For ZrHfO4 (Pc), the strain along [010] under uniaxial stress required for a band gap of 5.87 eV within 0.01 eV is located by successive HSE06@PBE runs in GPAW. Input structures were relaxed with PBE in a separate step. Calculations are available only at the following settings: -2, -1, 0, +1 and +2 %.

At 0 %, the initial calculation yields 5.90 eV. The value exceeds the target, and the direction of change is not yet known. A run at -2 % gives 5.94 eV. The result moved further from the target, so the setting is reversed to +1 %, yielding 5.88 eV. This agrees with the target within the tolerance. The search ends after three runs.